At which share of Na replaced by K does the longitudinal speed of sound of NaH (rock salt) reach 4.70 km/s, within 0.08 km/s? I answer this question with calculations using PBEsol in VASP 6.6.1. Calculations are available only at the following settings: 0, 25, 50, 75 and 100 %.

I started the search at 25 %, where the value comes out as 5.45 km/s. That is too high, but from one point alone I cannot tell which direction lowers it. I therefore tried 75 % and obtained 4.71 km/s. The result falls within the tolerance, and two runs were enough to reach it.